Li3VO4 (Pmn2_1): the biaxial strain in the (001) plane required for a prescribed minimum direct gap

To determine at which biaxial strain in the (001) plane the minimum direct gap of Li3VO4 (Pmn2_1) comes to 3.954 eV (within 0.006 eV), we performed a series of PBE calculations with GPAW. Structural relaxation preceded these calculations and was done with PBEsol. Runs can be carried out only at -0.75, 0, +0.75 and +1.5 %, with no intermediate settings.

The search starts at −0.75 % with a result of 4.034 eV.

With the first run placed at one end of the range of settings and its result too high, all remaining candidates lie on a single side. Among them, 0 % comes next, and it gives 3.994 eV.

A straight line through the last two runs reaches the target at about +0.75 %. The nearest available setting is +0.75 %, which gives 3.955 eV.

The value is within the tolerance, which ends the search.

The following table gathers the complete set of runs from the preceding discussion, ordered as they were made.

```
strain (%)  minimum direct gap (eV)
−0.75                         4.034
0                             3.994
0.75                          3.955
```